Goal: among 12 films with (110) faces, one with an ionisation energy of 6.271 eV, within 0.090 eV. The ionisation energy is calculated per candidate with r2SCAN in GPAW.

Known values of the band gap from earlier calculations are given for all candidates in the table below.

| candidate | crystal structure | film | band gap (eV) |
|---|---|---|---|
| MgSe(110) | zinc blende | 8.4 Å | 3.44 |
| ZrHfO4(110) | I4_1/a | 7.1 Å | 4.09 |
| SiGe2Sn(110) | I-42d | 4.2 Å, H-capped | 2.20 |
| MgSnAs2(110) | I-42d | 4.3 Å | 1.56 |
| Cd3SeS2(110) | Cmc2_1 | 18.8 Å | 1.75 |
| NaBr(110) | rock salt | 10.5 Å | 4.38 |
| TiCoSb(110) | half-Heusler | 12.5 Å | 0.34 |
| SrS(110) | rock salt | 12.7 Å | 2.59 |
| ScInN2(110) | P4/mmm | 9.1 Å | 0.33 |
| TiO2(110) | I4_1/amd | 6.7 Å | 2.61 |
| CuCl(110) | zinc blende | 3.8 Å | 1.76 |
| CdGeP2(110) | I-42d | 4.0 Å | 1.43 |

Within films with (110) faces, earlier results show that the ionisation energy is mostly higher when the band gap is larger. Candidates are chosen with this in mind.

First we calculate MgSnAs2(110): the ionisation energy is 5.676 eV. We need a higher value and therefore a larger band gap. The next candidate, SiGe2Sn(110) (2.20 eV), yields 5.088 eV. With SiGe2Sn(110) the result got worse, contrary to the rule of thumb. This shows that the band gap is only a rough guide. We continue. Since the value is below the target, the next choice is ZrHfO4(110), whose band gap is larger at 4.09 eV. The result is 6.130 eV. The last two results, joined by a straight line, point to a band gap near 4.35 eV. Running NaBr(110), whose band gap of 4.38 eV is the nearest among those left, gives 6.186 eV. This crystal is the one that was looked for, and the search ends.